The aim of this search is to find which of 15 crystals of space group P3m1 that contain oxygen has a band gap of 0.94 eV, within 0.20 eV. The band gap is calculated with PBEsol in SIESTA for one candidate at a time.

Earlier calculations give the formation energy for each candidate, as shown in the following table.

| candidate | formation energy (eV/atom) |
|---|---|
| SrGeCO | 0.0787 |
| ZnCdO2 | -1.2696 |
| Ba3SrTaNbO9 | -3.1823 |
| Si3CO8 | -2.1675 |
| Zr4Hf2CO5 | -2.3457 |
| LaYO3 | -3.5998 |
| YAgSO | -1.5621 |
| Si2GeSnO8 | -1.7903 |
| Hf2Ge3SnO9 | -2.1423 |
| CuHgO2 | -0.4546 |
| CaZn5O6 | -1.7591 |
| CaZnCd2O4 | -1.6219 |
| ZnCdSnO3 | -1.1504 |
| MgMnO2 | -2.0685 |
| CdGeCO | 0.4184 |

Earlier results suggest a useful rule for crystals of space group P3m1 that contain oxygen: where the formation energy is higher, the band gap is mostly smaller. The search followed this rule in choosing candidates.

The search begins with Hf2Ge3SnO9, for which the calculation gives 2.50 eV.

The value exceeds the target, and the search therefore moves to a higher formation energy. For ZnCdSnO3, with a formation energy of -1.1504 eV/atom, the result is 0.00 eV.

The last two results define a straight line that reaches the target at a formation energy of about -1.5234 eV/atom. Of the candidates not yet calculated, YAgSO (-1.5621 eV/atom) is closest, and its result is 0.97 eV.

This crystal therefore meets the target of 0.94 eV, and no further candidates need to be examined.